The pressure at which Rb2Se (antifluorite) attains a prescribed mean nearest-neighbour distance

This section seeks the pressure for which Rb2Se (antifluorite) attains a mean nearest-neighbour distance of 3.367 Å, allowing a deviation of 0.010 Å. The mean nearest-neighbour distance is calculated with r2SCAN using VASP 6.6.1. Runs were possible at 0, 1, 2 and 4 GPa only, and the discussion below is confined to these settings.

As a starting point, the calculation at 0 GPa gives 3.487 Å.

At 2 GPa, the calculation gives 3.369 Å. This setting was selected because the preceding value was too high and because pressure usually brings the atoms closer together.

As this value is within the tolerance of the target, the search is concluded, having required two runs in total.